Search of crystals of space group R-3m for a given Young's modulus

Among 15 crystals of space group R-3m, one with a Young's modulus of 222 GPa, within 10 GPa, is sought. Candidates are calculated one at a time with MACE-MPA-0 in MACE 0.3.16.

The table lists the volume per atom of each candidate, as obtained in earlier calculations.

```
candidate,volume per atom (Å³)
TiMo3,15.87
ZnCoTe2,21.18
Cs4TiSnI12,47.53
YInN2,13.88
Zn2HgO3,12.66
CdNiO2,11.43
TiCrC2,8.91
Cu7Mo6,13.46
YSc2Al2N5,10.90
Zr2Hf2GeO10,10.80
Ti3Nb2N5,10.06
BaAu4P2,21.55
Zn2Al3GaO8,10.03
Hf2Ta3N5,11.20
CaAg4Sb2,22.81
```

The choice is guided by earlier results for crystals of space group R-3m: where the volume per atom is larger, the Young's modulus is mostly lower. CaAg4Sb2 comes first and gives 31 GPa. Too low. Next is TiCrC2, whose volume per atom is smaller at 8.91 Å³, giving 418 GPa. By a straight line through the last two results, the target lies at a volume per atom of about 15.95 Å³. TiMo3 (15.87 Å³) is nearest and yields 229 GPa. With the result inside the tolerance of the target, this crystal is the one sought. The search took three runs.